We want to find the strain along [11-20] under uniaxial stress at which Sc4InN5 (R-3m) has a uniaxial stress of -3.86 GPa, allowing 0.40 GPa either way. Each run is a calculation with LDA in VASP 6.6.1. Runs are available at -1, -0.5, +0.5 and +1 % and at no other settings.

Our starting point is +0.5 %, which gives 1.93 GPa. The value so far is too high. We know that more stretching needs more tensile stress, so the next setting to try is -1 %. It gives -4.00 GPa. That is within the tolerance, and no further runs are needed. An interpolation between the runs puts the exact target of -3.86 GPa at about -0.965 %.